We want to find the thickness of a film with (110) faces at which the band gap of SrS (rock salt) comes to 2.77 eV, to within 0.04 eV, and use PBEsol calculations in FLEUR MaX-R8.1 for this purpose. The atomic positions and cell shapes had already been relaxed with r2SCAN before the present calculations. Runs exist for 4.2, 8.5, 12.7 and 16.9 Å and for no other settings, so the question has to be answered on this grid.

We start at 8.5 Å and obtain 2.27 eV. Too low, then. To learn which way to go, a second run is made at 16.9 Å, and it gives 2.01 eV.

That step went in the wrong direction. A run on the other side, at 4.2 Å, yields 2.75 eV. With this value inside the tolerance, the search is complete after three runs.